### Adjusting share of Ga replaced by Al to reach a set band gap for Ga2O3 (C2/m)

At which share of Ga replaced by Al does the band gap of Ga2O3 (C2/m) come to 3.693 eV, within 0.100 eV? This is determined by calculations with PBE in Quantum ESPRESSO 7.5. Runs can only be made at the following settings: 0, 25, 50, 75 and 100 %.

At 100 %, the first calculation yields 4.474 eV.

Setting 75 % was chosen next. The first run, at the end of the available range, had given a value above the target, which leaves only settings on one side. The run with 75 % gives 3.685 eV. This agrees with the target within tolerance, which ends the search.